The aim was a mean nearest-neighbour distance of 2.264 Å for Mo5SiB2 (I4/mcm), within 0.002 Å, by adjusting the pressure. All runs were PET-OMat-S calculations in UPET. The set-up only allows runs at 0, 5, 10, 15 and 20 GPa, so I can't check any intermediate values.

The first run, at 0 GPa, gave 2.306 Å. So far the value had come out too high. As pressure usually brings the atoms closer together, the sensible next step was 5 GPa, and that run gave 2.294 Å. Still short of the target, though heading the right way, so I pushed on to 15 GPa and got 2.272 Å. Drawing a straight line through the last two results gives about 18.6 GPa for the target. The closest setting I could use was 20 GPa, and there the result was 2.263 Å. That falls within the tolerance, so no further runs were needed.